Solution: choosing the pressure that gives Ba2LaFe3O9 (P-3m1) its wanted lattice parameter a

Sought is the pressure that brings the lattice parameter a of Ba2LaFe3O9 (P-3m1) to 5.38 Å, to within 0.01 Å, as calculated with LDA in VASP. Only the following settings are available: 0, 2.5, 5 and 10 GPa.

At 0 GPa, the first run gives 5.43 Å.
Here the value is too high. It is known that pressure usually shortens the lattice parameters, so 5 GPa is chosen next. The run gives 5.38 Å.
Since this lies within the tolerance of the target value, no further runs are needed.